Adjusting biaxial strain in the (0001) plane to set the minimum optical phonon frequency of Na2PdC2 (P-3m1)

Calculations with PBEsol in Quantum ESPRESSO were used to find the biaxial strain in the (0001) plane at which the minimum optical phonon frequency of Na2PdC2 (P-3m1) came to 80 cm⁻¹, to within 1 cm⁻¹. Runs were available for -1.2, 0, +1.2 and +2.4 %, and only for these.

At 0 %, the starting point, the result was 87 cm⁻¹.
The value was above the target. With one run only the direction was unknown, so -1.2 % was tried next, giving 93 cm⁻¹.
The straight line through the last two points crossed the target at about +1.4 %. At +1.2 %, the nearest setting, the result was 85 cm⁻¹.
A straight line through the last two runs reached the target at about +2.7 %. The nearest available setting was +2.4 %, which gave 81 cm⁻¹.
The search ended here, since the result was within the tolerance.